Among 14 crystals that contain bismuth, a crystal is sought with a Debye temperature of 193 K, within a tolerance of 8 K. The Debye temperature of each candidate is calculated in turn with MACE-MPA-0, using MACE. Previous calculations supply the following values of the mean nearest-neighbour distance for the candidates.

| candidate | structure | mean nearest-neighbour distance (Å) |
|---|---|---|
| CdBi2O6 | P4_2/mnm | 2.1717 |
| Ba3Bi2O6 | I4/mmm | 2.3505 |
| NiSiBi2O6 | R3 | 1.9604 |
| MgBi2O6 | Cmmm | 2.1186 |
| K2Ca2BiAs | P4mm | 3.1932 |
| TiBiO3 | cubic perovskite | 2.1463 |
| DyPtBi | half-Heusler | 2.9103 |
| AlFeBi2O6 | R3 | 2.0230 |
| FeMoBiP | P3m1 | 2.4636 |
| KHf2BiO6 | P4/mmm | 2.2219 |
| Co3Bi2P2 | C2/m | 2.3399 |
| ScIn2BiO6 | P-3m1 | 2.1696 |
| BaSrBiSb5 | P4/mmm | 3.4939 |
| Ta4Fe4Bi3Sb | P-43m | 2.5716 |

Among crystals that contain bismuth, a larger mean nearest-neighbour distance has in earlier results mostly gone together with a lower Debye temperature. The search draws on this tendency.

ScIn2BiO6 is calculated first and gives 364 K. The result lies above the target. A candidate with a larger mean nearest-neighbour distance is therefore selected, namely K2Ca2BiAs, at 3.1932 Å, and its calculation yields 191 K. K2Ca2BiAs, at 191 K, satisfies the target of 193 K, so no further candidates need be calculated.